### Selection by maximum gap near the Fermi level within a set of germanium-doped crystals

Using LDA in Quantum ESPRESSO, we calculated the maximum gap near the Fermi level for one candidate at a time in order to find which of 9 germanium-doped crystals reaches 2.28 eV within 0.10 eV.

For reference, the previously calculated distance to the site's neighbours of each candidate is given in the table.

| candidate | crystal structure | defect | mean distance to neighbours (Å) |
|---|---|---|---|
| Al2AsP | P-4m2 | Ge-doped, cell of 32 atoms | 2.414 |
| Ga5AsP4 | R3m | Ge-doped, cell of 30 atoms | 2.381 |
| GaAlN2 | P3m1 | Ge-doped, cell of 36 atoms | 1.899 |
| ZnAlInS4 | I-4 | Ge-doped, cell of 35 atoms | 2.395 |
| AlInO3 | R3c | Ge-doped, cell of 40 atoms | 2.067 |
| Al4Ga2As5P | P3m1 | Ge-doped, cell of 36 atoms | 2.411 |
| GaIn5P6 | Pm | Ge-doped, cell of 24 atoms | 2.389 |
| Al5Ga3N8 | Cm | Ge-doped, cell of 32 atoms | 1.952 |
| Sc2AlInO6 | R3 | Ge-doped, cell of 40 atoms | 1.924 |

Among germanium-doped crystals, earlier results show that a larger distance to the site's neighbours generally goes with a smaller maximum gap near the Fermi level. This trend guided the choice of candidates.

1. Ge-doped GaAlN2 was calculated first, with a maximum gap near the Fermi level of 2.86 eV.
2. To lower the value, a candidate with a larger distance to the site's neighbours was selected. Ge-doped AlInO3, with 2.067 Å, gave 2.31 eV.

As the value lies within the tolerance, this is the crystal sought, found after two runs.